**Selecting from crystals that contain barium by formation energy**

Sought among 11 crystals that contain barium: a formation energy of -2.31 eV/atom, within 0.09 eV/atom. Candidates are calculated one at a time with PBEsol in CP2K 2026.2. Known volumes per atom of the candidates, taken from earlier calculations, are listed below.

```
candidate                  volume per atom (Å³)
BaWS4 (I4_1/a)                           28.264
BaGeO3 (P2_12_12_1)                      17.338
Ba2CdHgTe4 (Pmn2_1)                      36.918
BaTiAg2Sb4 (P4mm)                        25.614
Ba4TiTa2FeO12 (I4/mmm)                   13.363
BaMoO3 (cubic perovskite)                13.233
Ba2NbGaO6 (P4/mmm)                       13.426
BaTaAsO2 (P4/mmm)                        17.851
Ba2H3NO6 (P-62m)                         13.370
Ba4BiSb (Cmmm)                           44.297
BaSr2CdSiGe4 (Cm)                        26.270
```

Among crystals that contain barium, those with a larger volume per atom have mostly had a higher formation energy in earlier results, which guides the search.

1. First candidate: Ba4TiTa2FeO12, -2.98 eV/atom.
2. Since the target is undershot, the next candidate is BaTaAsO2, whose volume per atom is larger at 17.851 Å³, and it returns -1.89 eV/atom.
3. A straight line through the last two results gives a volume per atom of about 16.122 Å³. The nearest candidate left, BaGeO3 with 17.338 Å³, gives -2.29 eV/atom.

Match found after three runs: this crystal meets -2.31 eV/atom within tolerance.